For W2MoO9 (Cmmm), the pressure was sought at which the minimum direct gap equalled 1.318 eV to within 0.004 eV. The minimum direct gap was calculated with r2SCAN+rVV10 using VASP 6.6.1. The crystal structures had been relaxed beforehand with PBE. Runs were possible only at the following settings: 0, 2.5, 5, 7.5 and 10 GPa.

The first run, at 0 GPa, gave 1.217 eV. Because the opening run sat at an extreme of the range and its result fell short of the target, the search continued from the one side left open. Setting 5 GPa was tried next and yielded 1.279 eV. A straight line through the last two results reached the target at about 8.1 GPa. The nearest available setting was 7.5 GPa, which gave 1.305 eV. Although the previous step moved towards the target, it fell short, and a run at 10 GPa followed. The result was 1.327 eV. Although the settings 7.5 GPa and 10 GPa were neighbours whose results enclosed the target of 1.318 eV, neither result fell within the tolerance. The nearest value, 1.327 eV, came from 10 GPa. A linear estimate between the two put the target at about 9.0 GPa.

The table below lists each of these runs in the order in which it was performed.

```
pressure (GPa)  minimum direct gap (eV)
0                                 1.217
5                                 1.279
7.5                               1.305
10                                1.327
```